Here's a search for the biaxial strain in the (001) plane at which LiMnO2 (P-1) has a volume per atom of 9.04 Å³ (tolerance 0.03 Å³). All runs are PBE, done in VASP. Keep in mind that runs are only possible at -4.5, -3, -1.5 and 0 %, so the answer has to be one of those settings.

I started at 0 % and got 9.47 Å³. As the value is too high and stretching a crystal usually gives it more volume, the search shifts to −1.5 %. That run gave 9.25 Å³. A straight-line fit to the last two runs points to about −2.9 %. The nearest setting is −3 %, with a result of 9.04 Å³. This one is inside the tolerance, which ends the search.